**Search among crystals of space group R-3m for a set density**

The task is to find a density of 5.3 g/cm³, within 0.2 g/cm³, among 12 crystals of space group R-3m. Candidates are calculated one at a time using PBE in VASP. For every candidate, the mean atomic mass is known beforehand and given below.

| candidate | mean atomic mass (u) |
|---|---|
| TaNbB2 | 73.9 |
| Ti5Al2C3 | 32.9 |
| MgGa2N2 | 38.4 |
| LiHF2 | 11.5 |
| Mn3BiO8 | 41.8 |
| In2TeS | 97.3 |
| Li2Zn4NiPt | 66.1 |
| Ag4PbSb2 | 126.0 |
| Ni3Pd | 70.6 |
| Cs2IF | 102.9 |
| Zn12WMo | 76.0 |
| NaInH4 | 23.6 |

Candidates are chosen using a trend seen in earlier results for crystals of space group R-3m. Those with a higher mean atomic mass mostly show a higher density.

Starting with Ag4PbSb2, we obtain 8.9 g/cm³.

Too high. The next choice is Zn12WMo, whose mean atomic mass of 76.0 u is lower, and its result is 7.7 g/cm³.

Since the value is above the target, we turn to Mn3BiO8, with a lower mean atomic mass of 41.8 u. It returns 5.3 g/cm³.

This is within the tolerance, so this crystal is the one sought.